## What pressure gives Ba3Zr2Te3S4 (I4mm) the lattice parameter c we are after

The aim here is to find the pressure at which Ba3Zr2Te3S4 (I4mm) has a lattice parameter c of 28.271 Å, give or take 0.060 Å, using calculations with PBE in SIESTA. The calculations can only be run at a fixed set of settings, however: 0, 2, 4 and 6 GPa.

At 0 GPa, the starting point, the result is 29.619 Å.

Because pressure usually shortens the lattice parameters, a value that is too high points towards 4 GPa. Running that setting yields 28.457 Å.

Since the last step helped but did not reach the target, the following run is further along, at 6 GPa, with a result of 28.171 Å.

No setting meets the target of 28.271 Å. It lies between the values for the adjacent settings 4 GPa and 6 GPa, and both fall outside the tolerance. 6 GPa comes closest, with 28.171 Å. A simple linear interpolation puts the crossing point at around 5.3 GPa.